Out of 14 crystals of space group Pm, we want the one with a density of 9.7 g/cm³, give or take 0.3 g/cm³. Each candidate gets its own PBEsol run in CP2K 2026.2. For each candidate we already know the mean atomic mass. Here it is:

\begin{tabular}{lr}
\hline
candidate & mean atomic mass (u) \\
\hline
ScGa2BP4 & 39.9 \\
SiSn & 73.4 \\
ZrWO5 & 50.7 \\
Ge2SnN4 & 45.7 \\
CoPt3Si3Ge & 100.1 \\
Ti2Ni2Si3Ge & 46.3 \\
ZrCrO5 & 31.9 \\
Pt4Si3Ge & 117.2 \\
ZrMoO5 & 38.2 \\
PdPt3Si2Ge2 & 111.6 \\
V3PtSi4 & 57.5 \\
TaNbS5 & 62.0 \\
Co2NiPtGe4 & 82.8 \\
Ni5Pd2PtSi8 & 57.9 \\
\hline
\end{tabular}

Earlier results on crystals of space group Pm tell us something. Mean atomic masses and densities mostly rise together there. A higher mean atomic mass points to a higher density. That guides the search.

First candidate: Pt4Si3Ge. Result: 12.7 g/cm³. Above target. Next is Co2NiPtGe4, whose mean atomic mass is lower, at 82.8 u. We get 9.8 g/cm³. Good. This is the crystal we wanted.